Search over biaxial strain in the (001) plane for a target minimum direct gap of Sr3CaSe4 (Cmmm)

The task is to find the biaxial strain in the (001) plane at which the minimum direct gap of Sr3CaSe4 (Cmmm) reaches 2.363 eV, within 0.009 eV. This is determined by calculations with PW91 in PySCF. The input structures were relaxed with PBE prior to this work. Only the settings -2.4, -1.6, -0.8 and 0 % can be run.

Run 1 at 0 % gives 2.473 eV. Because the first run was made at an end setting and gave a value above the target, the search can continue on one side only. The next run uses -1.6 % and gives 2.357 eV. This is within the tolerance, and the search ends.